**Selecting from crystals that contain selenium by their formation energies**

Calculations with LDA, carried out in CP2K for one candidate after another, are used to find which of 11 crystals that contain selenium has a formation energy of -0.601 eV/atom within 0.030 eV/atom. Values of the mean nearest-neighbour distance, known from earlier calculations, are available for all candidates and are gathered below.

| candidate | mean nearest-neighbour distance (Å) |
|---|---|
| Cd4Pb2Se3S3 (P3m1) | 2.594 |
| GeBi2Te2Se2 (R-3m) | 2.889 |
| SiSeS (P3m1) | 2.357 |
| MoSeS (R3m) | 2.429 |
| Mg3ZnSe2S2 (C2) | 2.396 |
| GeSnTeSe (P4mm) | 2.759 |
| In4SeS3 (Pm) | 2.530 |
| Ge2SnTe2Se (P3m1) | 2.830 |
| InTlSe2 (I4/mcm) | 2.796 |
| As2Te2Se (C2/m) | 2.612 |
| Cd4TeSe2S (Pm) | 2.585 |

Within crystals that contain selenium, earlier results show the formation energy mostly rising as the mean nearest-neighbour distance does, so that a larger mean nearest-neighbour distance points to a higher formation energy. This guides the selection. A first calculation, for Cd4TeSe2S, yields a formation energy of -0.501 eV/atom. Above the target as it is, this result calls for a crystal with a smaller mean nearest-neighbour distance. The choice falls on In4SeS3, with 2.530 Å, which gives -0.604 eV/atom. That matches the target of -0.601 eV/atom within the tolerance, so this is the crystal that was looked for.